We look for a crystal among 11 films that contain molybdenum with a density of states near the Fermi level of 0.97 states/eV per atom. A result within 0.02 states/eV per atom counts. Each candidate is calculated on its own with r2SCAN in GPAW.

The table below lists the mean nearest-neighbour distance of each candidate. These values come from earlier calculations.

```
candidate	crystal structure	film	mean nearest-neighbour distance (Å)
WMo2(0001)	CdI2 type	13.6 Å	2.6324
MoP(11-20)	WC type	4.8 Å	2.3975
Mo2Si3Ge(010)	Amm2	6.8 Å	2.5560
MoSiGe(010)	Fdd2	6.6 Å	2.5221
TiMo(010)	Cmmm	11.6 Å	2.6674
WMo(010)	Cmme	4.5 Å	2.5782
WMoSi4(100)	Cmmm	9.0 Å	2.5305
MoB(001)	Cmcm	7.7 Å	2.0362
WMoSi3Ge(010)	Amm2	9.1 Å	2.5318
MoB2(11-20)	P6/mmm	4.5 Å	1.9364
AlMoB(001)	Cmcm	6.2 Å	2.1563
```

Among films that contain molybdenum, a larger mean nearest-neighbour distance mostly goes with a higher density of states near the Fermi level. This is known from earlier results. It guided my choice. The first candidate is MoB(001). Its density of states near the Fermi level comes out as 0.63 states/eV per atom. That value is too low. We move to a larger mean nearest-neighbour distance and take MoP(11-20), whose mean nearest-neighbour distance is 2.3975 Å. The result is 0.35 states/eV per atom. For MoP(11-20), the result went the wrong way. The rule of thumb does not hold here. The mean nearest-neighbour distance alone does not decide the result. The search goes on. Since the result is too low, we look for a larger mean nearest-neighbour distance. TiMo(010) has 2.6674 Å. Its result is 1.16 states/eV per atom. The last two results give a linear estimate of about 2.6041 Å for the mean nearest-neighbour distance. Among those left, WMo(010) is nearest, at 2.5782 Å. It gives 0.96 states/eV per atom. That matches the target of 0.97 states/eV per atom within the tolerance. The search ends with this crystal.